The aim is to find which of 10 point defects in crystals that contain aluminium has a maximum gap near the Fermi level of 1.51 eV, within 0.05 eV. The maximum gap near the Fermi level is calculated with r2SCAN+D3(BJ) in GPAW, one candidate at a time. The change in volume per atom of each candidate is known from earlier calculations:

```
candidate  crystal structure                                           defect  change in volume (%)
Al2GaAs3                P3m1                       Te-doped, cell of 24 atoms                 2.601
Al2InAs3                C222                       Ge-doped, cell of 24 atoms                 0.414
AlGa3Sb4               P-43m                                           25% Ge                -5.066
Na3AlP2                 Ibam                                           25% Te                 9.925
AlInAs2                P-4m2                                           25% Si                -0.113
Ga3AlN4                   Pm                                            25% C                 3.656
AlN                 wurtzite  25% C, −0.5% biaxial strain in the (0001) plane                 4.318
Al4Se3S                 P3m1                       Cd-doped, cell of 32 atoms                 0.297
Al2TeSe               P6_3mc                       Sb-doped, cell of 32 atoms                 0.726
AlIn2AsP2               P3m1                        S-doped, cell of 24 atoms                 0.603
```

Among point defects in crystals that contain aluminium, a larger change in volume per atom has mostly gone with a larger maximum gap near the Fermi level in earlier results. The search uses this as a guide.

1. The maximum gap near the Fermi level of Ga3AlN4 with 25% C, the first candidate, comes out as 1.77 eV.
2. To lower the result, Te-doped Al2GaAs3 is chosen for its smaller change in volume per atom of 2.601 %. It gives 1.50 eV.

This lies within tolerance, so this crystal is the one sought.